To answer at which biaxial strain in the (001) plane the mean nearest-neighbour distance of Al13CdCo2 (Amm2) reaches 2.5470 Å within 0.0008 Å, runs with PBE in VASP 6.6.1 are carried out. Only the settings -1, -0.5, 0, +0.5 and +1 % were available for the runs.

A first run is made at +1 % and gives 2.5518 Å.

It is known that stretching a crystal usually moves its atoms apart. With the present value too high, the next run therefore uses +0.5 %, which yields 2.5468 Å. With this value inside the tolerance, the search is complete after two runs.